**A crystal with a chosen ionisation energy, picked from films that contain silicon**

Question: which of 16 films that contain silicon has an ionisation energy of 4.2 eV, within 0.1 eV? The ionisation energy is calculated with WC in SIESTA, one candidate at a time. The calculations use structures relaxed beforehand with PBE. From earlier calculations, the candidates have the following values of band gap.

| candidate | crystal structure | film | band gap (eV) |
|---|---|---|---|
| Si4Ge2SnC3(11-20) | R3m | 3.5 Å | 0.57 |
| Si3N4(0001) | P6_3/m | 5.9 Å | 2.20 |
| SiGe(110) | zinc blende | 4.0 Å, H-capped | 2.20 |
| TiSiC2(11-20) | P3m1 | 8.0 Å | 0.74 |
| Y2Si2SeO6(110) | – | 11 Å, Se at the surface | 3.89 |
| Si5Ge(11-20) | P3m1 | 3.9 Å, H-capped | 2.09 |
| Si2GeC(11-20) | R3m | 3.5 Å | 0.60 |
| SiGeO4(100) | Cmmm | 15.3 Å | 2.33 |
| SiGe5(010) | Imm2 | 18.2 Å, H-capped | 0.49 |
| BaAl2Si2(010) | Pnma | 8.5 Å | 0.42 |
| K2SiPbTe4(010) | C2/m | 6.3 Å | 0.16 |
| Y2Si2SO6(110) | – | 11 Å, S at the surface | 4.18 |
| Si2Sn(010) | Imm2 | 6.2 Å, H-capped | 1.05 |
| Y2Si2O7(110) | – | 11 Å, O at the surface | 4.33 |
| Si2Ge2SnC(100) | Imm2 | 3.8 Å | 0.81 |
| SiGe3Sn2(11-20) | P3m1 | 8.5 Å, H-capped | 0.84 |

Among films that contain silicon, those with a larger band gap mostly have a higher ionisation energy. The search uses this.

Run 1 is Y2Si2SeO6(110). Its ionisation energy comes out as 6.4 eV. Too high. Next is a crystal with a smaller band gap, SiGe3Sn2(11-20) at 0.84 eV. Result: 4.5 eV. Linear estimate: a band gap of about 0.36 eV. Nearest remaining candidate: BaAl2Si2(010), with 0.42 eV. Result: 3.4 eV. By a straight line through the two latest results, the target lies near a band gap of 0.73 eV. TiSiC2(11-20) is closest among the rest, at 0.74 eV, and gives 4.2 eV. This crystal meets the target. Done.